**Identifying, among yttrium-doped crystals that contain oxygen, a crystal with a given change in volume per atom**

Which of 12 yttrium-doped crystals that contain oxygen comes to a change in volume per atom of 1.5 %, within 0.2 %, was determined through successive PBEsol calculations in VASP 6.6.1, one candidate per run.

For each candidate, the distance to the site's neighbours had already been calculated. These values are as follows.

| candidate | crystal structure | defect | mean distance to neighbours (Å) |
|---|---|---|---|
| SnO2 | P4_2/mnm | Y-doped, cell of 24 atoms | 2.20 |
| NaScSe2O6 | Pnma | Y-doped, cell of 40 atoms | 2.23 |
| Hf2SiSnO8 | I-4m2 | Y-doped, cell of 24 atoms | 2.15 |
| SrTiO3 | cubic perovskite | Y-doped, cell of 40 atoms | 2.67 |
| KLaO2 | R-3m | Y-doped, cell of 28 atoms | 2.32 |
| Zr2SiGeO8 | I-4 | Y-doped, cell of 24 atoms | 2.30 |
| LaCeO2 | R-3m | Y-doped, cell of 28 atoms | 2.39 |
| ZnO | wurtzite | Y-doped, cell of 36 atoms | 2.13 |
| MgO | rock salt | Y-doped, cell of 54 atoms | 2.20 |
| ZrHfO4 | P-4m2 | Y-doped, cell of 24 atoms | 2.28 |
| ZrHfGe2O8 | P422 | Y-doped, cell of 48 atoms | 2.31 |
| BaSnO3 | cubic perovskite | Y-doped, cell of 35 atoms | 2.77 |

The choice was guided by earlier results for yttrium-doped crystals that contain oxygen, in which a larger distance to the site's neighbours usually accompanied a smaller change in volume per atom. For Y-doped BaSnO3, the first crystal calculated, the change in volume per atom is 1.2 %. The value being too low, the search turns to Y-doped SrTiO3, which has a smaller distance to the site's neighbours (2.67 Å). Its calculated value is -0.6 %. For Y-doped SrTiO3, the value went in the opposite direction to that expected, so the distance to the site's neighbours alone does not determine the outcome. Since the value falls short of the target, the next candidate is Y-doped LaCeO2, whose distance to the site's neighbours is smaller at 2.39 Å. Its result is -1.4 %. The result for Y-doped LaCeO2 moved away from the target, contrary to the rule of thumb, which shows that the distance to the site's neighbours is not the only factor. Since the value falls short of the target, the next candidate is Y-doped ZnO, whose distance to the site's neighbours is smaller at 2.13 Å. Its result is 3.0 %. The straight line connecting the two most recent results reaches the target at a distance to the site's neighbours of about 2.22 Å, so Y-doped NaScSe2O6, with 2.23 Å, is calculated next. It gives 2.7 %. Too high a value calls for a larger distance to the site's neighbours, so Y-doped ZrHfGe2O8, with 2.31 Å, follows and gives 1.4 %. This crystal is therefore the one that was sought, and the search ended there.